We searched for the biaxial strain in the (001) plane that brought the mean nearest-neighbour distance of TaNb3N4 (Pmm2) to 2.1846 Å, within 0.0009 Å, using PBEsol calculations performed with VASP. The grid of settings comprised -1.5, -1, -0.5 and 0 % only.

Starting at -1 %, we obtained 2.1780 Å. The result was too low. It is known that stretching a crystal usually moves its atoms apart. The search therefore moved to 0 %, and this run gave 2.1889 Å. A straight line through the last two runs reached the target at about -0.39 %. The nearest available setting was -0.5 %, which gave 2.1840 Å. The value was within the tolerance, and the search was complete after three runs.